Which of the 11 films that contain arsenic has an electron affinity of 4.73 eV, within 0.03 eV? We calculate the electron affinity of one candidate after another with LDA in CP2K 2026.2. Earlier calculations provide the mean nearest-neighbour distance for each of the candidates, which we collect in the table below.

```
candidate	crystal structure	film	mean nearest-neighbour distance (Å)
Al2GaAs2P(010)	Imm2	17.8 Å	2.3742
Al2InSbAs2(100)	Imm2	4.2 Å	2.4470
Mn2As2O7(110)	C2/m	15.7 Å	1.7611
Al3AsP2(100)	Pmn2_1	3.9 Å	2.2946
ScAsO4(110)	I4_1/amd	7.1 Å	1.7636
Ga2AsP(11-20)	R3m	7.8 Å	2.3446
GaIn2As3(100)	Imm2	8.4 Å	2.4893
B3AsN2(100)	Imm2	4.3 Å	1.5921
NaAsBrF5(001)	–	8 Å, Br at the surface	1.8886
NaAsF6(001)	–	8 Å, F at the surface	1.7967
InAs(110)	zinc blende	10.8 Å	2.6059
```

Earlier results for films that contain arsenic show that those with a larger mean nearest-neighbour distance mostly have a smaller electron affinity, and we use this to guide the choice of the next candidate.

1. The search starts with B3AsN2(100), for which the result is 5.71 eV.
2. The value is too high. A larger mean nearest-neighbour distance should help, so we take Al3AsP2(100), whose mean nearest-neighbour distance is 2.2946 Å, and obtain 3.92 eV.
3. The linear estimate from the last two results is a mean nearest-neighbour distance of roughly 1.9767 Å. Among those left, NaAsBrF5(001), at 1.8886 Å, is nearest, and its calculation gives 4.67 eV.
4. A straight line through the last two results puts the target at a mean nearest-neighbour distance of about 1.8561 Å. Of the candidates left, NaAsF6(001) comes nearest with 1.7967 Å, and it gives 4.69 eV.
5. As this falls short, the next choice is ScAsO4(110), whose mean nearest-neighbour distance of 1.7636 Å is smaller, and its result is 4.72 eV.

The search is thus finished after five runs, since this crystal is the one we set out to find.